The question here is which of 10 crystals of four elements has a bulk modulus of 135.58 GPa to within 5.00 GPa. We calculate the bulk modulus candidate by candidate with PET-OMAD-S, using UPET 0.3.1. The following table collects the volume per atom for each candidate, as obtained in earlier calculations.

| candidate | volume per atom (Å³) |
|---|---|
| Na8Mg3InPb4 (P-6m2) | 28.82 |
| TaVAl2O8 (P2) | 9.62 |
| Tl2Bi2TeSe3 (Cm) | 29.83 |
| Al2Ga3As3P2 (Cm) | 21.75 |
| WMoAs2P2 (Cm) | 15.62 |
| Lu4Ag2AuRu (R-3m) | 20.45 |
| Al3GaSb3P (Pm) | 26.50 |
| BeAg2SiS4 (P1) | 18.62 |
| Lu2VPO8 (I-4m2) | 12.21 |
| Hf4Si3GeS4 (I-42m) | 16.38 |

Among crystals of four elements, a larger volume per atom has mostly gone together with a lower bulk modulus in earlier results. This trend guides which candidate we try next.

The first candidate is Al2Ga3As3P2, with a bulk modulus of 71.35 GPa.

This is too low, so we turn to a crystal with a smaller volume per atom: Hf4Si3GeS4, whose volume per atom is 16.38 Å³. It gives 137.68 GPa.

This is close enough to 135.58 GPa to satisfy the tolerance, and we take this crystal as the result.